In this example we had 9 crystals that contain magnesium and wanted to find one with a Debye temperature of 201.60 K, within 10.00 K. We calculated the Debye temperature with PET-OMat-S in UPET 0.3.1, one candidate at a time. We already had the mean atomic mass of all candidates, as shown in the table below.

```
candidate             mean atomic mass (u)
MgTaPt2 (P4/mmm)                    148.85
MgPt2W (P4/mmm)                     149.58
MgZnCd2Se4 (Pm)                      78.80
Mg2ZnCd2Ni (F222)                    66.25
Mg3Be2CdTe6 (Cm)                     80.75
Mg2Si (antifluorite)                 25.56
MgCdCuO3 (Cmcm)                      41.38
MgZnCd2Te4 (Aem2)                   103.11
MgCr4CoO8 (F-43m)                    29.94
```

We used a trend seen in earlier results for crystals that contain magnesium: those with a higher mean atomic mass mostly had a lower Debye temperature. This guided which candidate we picked. Our first calculation was for MgCdCuO3, which gave 364.94 K. Since the value was too high, the next candidate needed a higher mean atomic mass. We took Mg3Be2CdTe6 (80.75 u), which gave 205.93 K. This was the crystal we had been looking for, so the search stopped here.